The aim is to find the pressure at which TiTaAl2 (Pmmm) has a lattice parameter c of 5.5433 Å (within 0.0050 Å), using SevenNet-0 calculations carried out with SevenNet. Only the settings 0, 1.5, 3 and 6 GPa were accessible in the calculations.

A value of 5.5913 Å is obtained in the first run, at 0 GPa. It is known that pressure usually shortens the lattice parameters. With the current value too high, 3 GPa is chosen next and yields 5.5428 Å. This lies within the tolerance, so the search ends here. By interpolation, the setting that gives exactly 5.5433 Å is close to 2.97 GPa.